## Setting the biaxial strain in the (0001) plane to reach a chosen mean nearest-neighbour distance in CaCd2P2 (P-3m1)

The task is to set the biaxial strain in the (0001) plane so that the mean nearest-neighbour distance of CaCd2P2 (P-3m1) is 2.68 Å, give or take 0.01 Å. We use LDA calculations in Quantum ESPRESSO 7.5. The runs are limited to -2, -1, 0, +1 and +2 %.

We start at 0 %. The result is 2.64 Å.

The result was too low, so the setting had to change. From physics, stretching a crystal usually moves its atoms apart. This points to +2 %, which gave 2.68 Å.

So the target of 2.68 Å is met within the tolerance. It took two runs.